The lattice parameter c of Ti2SiPbO8 (P3m1) as a function of pressure, with a search for a target value

The question is which pressure brings the lattice parameter c of Ti2SiPbO8 (P3m1) to 9.618 Å within 0.004 Å. I calculate this with PET-OMAD-S in UPET. My calculations cover 0, 1, 2, 3 and 4 GPa and nothing else.

The first run, at 0 GPa, gives 9.669 Å. The value so far is too high. Since pressure usually shortens the lattice parameters, I moved to 2 GPa, which gave 9.618 Å. It meets the target of 9.618 Å within the tolerance, so I made no further runs.